This search sought the biaxial strain in the (010) plane giving HfTiO4 (Pc) a minimum direct gap of 3.420 eV, within 0.006 eV. All runs used PBE with CP2K 2026.2. All structures were taken from prior relaxations with PBEsol. Runs were possible only at -1.5, -1, -0.5 and 0 %.

At 0 %, the first run gave 3.357 eV. Since the opening run sat at the edge of the available settings and came out too low, only one direction was left to search. −1 % followed and returned 3.452 eV. A straight line through the last two runs reached the target at about −0.66 %. The nearest available setting, −0.5 %, gave 3.419 eV. That met the target of 3.420 eV within the tolerance, which closed the search.

The table below records every run from this study in the order it was carried out.

```
strain (%)  minimum direct gap (eV)
0                             3.357
−1                            3.452
−0.5                          3.419
```